## How the mean nearest-neighbour distance of Pb4SeS3 (Pmmm) responds to share of S replaced by Te

We seek the share of S replaced by Te for which the mean nearest-neighbour distance of Pb4SeS3 (Pmmm) equals 3.1597 Å within 0.0100 Å. The calculations are done with SevenNet-0 using SevenNet. Calculations could be carried out at 0, 33.3, 66.7 and 100 % and at no other settings.

We begin at 33.3 %. The result is 3.0720 Å.

This is too low. One run does not show which direction to go, so a second run is made at 66.7 %. It gives 3.1566 Å.

The tolerance is met, and the search stops after two runs.